# Determination of the biaxial strain in the (001) plane at which AlIn2Cu3O6 (C2/m) attains a prescribed minimum direct gap

The following question is considered: at which biaxial strain in the (001) plane is a minimum direct gap of 1.09 eV obtained for AlIn2Cu3O6 (C2/m), within 0.01 eV? It is answered by calculations with PBE in CP2K 2026.2. Prior to these calculations, the structures had been relaxed with PBEsol. The settings open to calculation are restricted to 0, +1, +2 and +3 %.

A first calculation is made at 0 %, giving 1.22 eV. A value that is too high was obtained in the first run, which used the end point of the range of settings. The remaining settings all lie on one side of it, and +2 % is taken next. It gives 1.09 eV. This is within the tolerance, and the search ends.